Matching a wanted minimum direct gap within a set of crystals of space group P-3m1 that contain fluorine

We want to find, among 16 crystals of space group P-3m1 that contain fluorine, a crystal whose minimum direct gap is 5.026 eV, allowing 0.200 eV. The minimum direct gap is calculated for one candidate after another with PBEsol in GPAW. The following table lists the formation energy for each candidate, taken from earlier calculations.

\begin{tabular}{lr}
\hline
candidate & formation energy (eV/atom) \\
\hline
TiTl2F6 & -2.71 \\
BaCa2F6 & -3.86 \\
Cs2SnF6 & -2.79 \\
Cs2TiF6 & -3.28 \\
Cs5RbF6 & -2.65 \\
KAgF2 & -1.70 \\
Ca2NF & -1.99 \\
Ca2PbF6 & -3.38 \\
Rb4TiPtF12 & -2.71 \\
BaZn2F6 & -2.65 \\
Cs2HfF6 & -3.44 \\
Cs2NaF3 & -2.58 \\
Tl2SnF6 & -2.22 \\
LuScF6 & -3.91 \\
Ba2CaF6 & -3.85 \\
BaMg2F6 & -3.43 \\
\hline
\end{tabular}

Earlier results for crystals of space group P-3m1 that contain fluorine show that those with a higher formation energy mostly have a smaller minimum direct gap, and this guides the choice.

For TiTl2F6, the first candidate, the minimum direct gap is 3.816 eV. The result falls short of the target. Next comes Cs2TiF6, with a lower formation energy of -3.28 eV/atom, and it gives 5.038 eV. The search is complete after two runs, since this crystal meets the requirement.